**Pressure required for a given net spin moment per atom in Co2Ir (CdI2 type)**

At what pressure does the net spin moment per atom of Co2Ir (CdI2 type) come to 1.112 μB, within 0.006 μB? Calculations with PBEsol in VASP answer this. The computed data cover only the settings 0, 5, 10 and 20 GPa.

The first run, at 5 GPa, gives 1.082 μB. The value is too low, and one run does not show which way to go, so 0 GPa is tried next: 1.112 μB. This is within the tolerance of the target, and the search ends.